**Finding the pressure that gives TiMo (R-3m) the density we want**

At which pressure does TiMo (R-3m) reach a density of 7.62 g/cm³, within 0.01 g/cm³? We answer that by running r2SCAN calculations in VASP 6.6.1. We can only run it at 0, 1.5, 3 and 6 GPa, so those are the settings to pick from.

Starting at 0 GPa, we get 7.37 g/cm³.

The value so far is too low, and we know that pressure raises the density. That points us to 1.5 GPa, which gives 7.44 g/cm³.

From a straight line through the last two runs, the target should be around 5.4 GPa. We run at 6 GPa, the nearest available setting, and get 7.62 g/cm³.

This result meets the target within the tolerance, and with three runs made, we're finished.

Here is the whole sequence of runs, first to last.

| pressure (GPa) | density (g/cm³) |
|---|---|
| 0 | 7.37 |
| 1.5 | 7.44 |
| 6 | 7.62 |